The question was at which share of Ga replaced by Al the lattice parameter a of GaInAsP (P3m1) would reach 4.1136 Å, within 0.0005 Å, and we answered it with PBE calculations in the unnamed plane-wave code. Only the settings 0, 33.3, 66.7 and 100 % are admissible for the calculations.

The first run, at 100 %, gave 4.1076 Å. That first run, at the outermost setting, gave a value that was too low. Nothing lay past it, so we went the other way to 66.7 %, and the result was 4.1107 Å. From the last two runs, a linear estimate gave about 36 %. We could not run exactly there, so we took 33.3 % and got 4.1139 Å. That was within the tolerance, so we stopped there.